## Selection by maximum zone-centre phonon frequency without LO shift from crystals of space group I-4m2

The search covers 14 crystals of space group I-4m2. Maximum zone-centre phonon frequency without LO shift is calculated successively with PBE in VASP until a value within 20.0 cm⁻¹ of 670.1 cm⁻¹ is found. The mean nearest-neighbour distance of each candidate is known from earlier calculations:

<table>
<tr><th>candidate</th><th>mean nearest-neighbour distance (Å)</th></tr>
<tr><td>YNbSi2O8</td><td>1.73</td></tr>
<tr><td>TiSi4C5</td><td>1.91</td></tr>
<tr><td>Cd5TeSe4</td><td>2.71</td></tr>
<tr><td>MgCd2S3</td><td>2.52</td></tr>
<tr><td>Mg5TeSe2S2</td><td>2.56</td></tr>
<tr><td>Sc2AlN3</td><td>2.03</td></tr>
<tr><td>MgCd2Se3</td><td>2.64</td></tr>
<tr><td>CsGaF4</td><td>2.03</td></tr>
<tr><td>HfPtRuSi2</td><td>2.48</td></tr>
<tr><td>Sc2GeSe4</td><td>2.69</td></tr>
<tr><td>MgCd2Te3</td><td>2.84</td></tr>
<tr><td>Be2HgTe2Se</td><td>2.47</td></tr>
<tr><td>ScTaO4</td><td>2.01</td></tr>
<tr><td>TiSnO4</td><td>2.00</td></tr>
</table>

Trend used for selection, valid for crystals of space group I-4m2: a larger mean nearest-neighbour distance usually goes with a lower maximum zone-centre phonon frequency without LO shift, according to earlier results. For HfPtRuSi2, the first candidate, the calculation gives 557.9 cm⁻¹. The result falls short of the target. The next choice, Be2HgTe2Se, has a smaller mean nearest-neighbour distance of 2.47 Å and gives 482.1 cm⁻¹. Be2HgTe2Se does not follow the rule of thumb: its result lies further from the target. Mean nearest-neighbour distance alone does not determine the outcome. Since the value is below the target, Sc2AlN3 is chosen for its smaller mean nearest-neighbour distance (2.03 Å). Result: 683.7 cm⁻¹. The result matches 670.1 cm⁻¹, so this crystal is the one sought. The search ends after three runs.